### The biaxial strain in the (100) plane at which GaInAsP (Pm) reaches a chosen volume per atom

I looked for the biaxial strain in the (100) plane at which GaInAsP (Pm) has a volume per atom of 25.305 Å³, allowing 0.050 Å³ either way, using optB88-vdW in SIESTA 5.4.2. Only the settings -1.2, 0, +1.2 and +2.4 % can be run, and no values in between.

The starting point was -1.2 %, where the result was 24.997 Å³. It is known that stretching a crystal usually gives it more volume. As the value was too low, the next run used +1.2 %, and the result was 25.639 Å³.

A linear estimate from the last two runs places the target at about 0.0 %. I ran the nearest available setting, 0 %, and obtained 25.319 Å³. As this is within the tolerance, no further runs were needed. The search took three runs in total.

The following table summarises each run in turn, from first to last.

\begin{tabular}{lr}
\hline
strain (\%) & volume per atom (Å³) \\
\hline
-1.2 & 24.997 \\
1.2 & 25.639 \\
0 & 25.319 \\
\hline
\end{tabular}